**Screening crystals of three elements for a target band gap**

The question was which of 14 crystals of three elements had a band gap of 2.24 eV, within 0.10 eV. The band gap was calculated for one candidate at a time with HSE06 in VASP. The table below lists the mean nearest-neighbour distance of the candidates, as obtained in earlier calculations.

```
candidate         structure  mean nearest-neighbour distance (Å)
KGaTe2                I-42d                                2.847
Ga3InP4               P-43m                                2.397
Mg4TeSe3              Pm-3m                                2.794
Ga2B3N5                  Cm                                1.634
Al3BP4                 Amm2                                2.180
Al5InN6                P3m1                                1.901
Ba3CdO4                Amm2                                2.462
YGaO3      cubic perovskite                                2.053
AlGa3Ru2                 C2                                2.556
In2CdO4              spinel                                2.189
ZnSnO3                 Amm2                                1.961
InAlN2               Pna2_1                                1.951
Mg4SeO3               Pm-3m                                2.319
Mg4SiGe              P4/mmm                                2.747
```

Among crystals of three elements, earlier results had shown that a larger mean nearest-neighbour distance was mostly accompanied by a smaller band gap. I used this to choose the next candidate.

Starting with AlGa3Ru2, the band gap was found to be 0.60 eV. The result was too low. A candidate with a smaller mean nearest-neighbour distance was therefore chosen, Al3BP4 at 2.180 Å, and it gave 1.66 eV. From the last two results, a straight line suggested a mean nearest-neighbour distance of about 1.974 Å. Among those left, ZnSnO3 was nearest at 1.961 Å, and its result was 2.18 eV. With this result the crystal being looked for had been found, after three runs.